Task: find the share of Mo replaced by Ta at which WMo3N4 (P-6m2) has a lattice parameter c of 2.839 Å (tolerance 0.001 Å). Calculations are run with PBEsol in the unnamed code. Runs are possible only at the following settings: 0, 33.3, 66.7 and 100 %.

The search begins at 66.7 %, which gives 2.854 Å.

The value is above the target. A second run at 33.3 % is made to find the direction and gives 2.849 Å.

Since the last step fell short, the setting is moved on to 0 %, which gives 2.839 Å.

This meets the target of 2.839 Å within the tolerance. No further runs were made.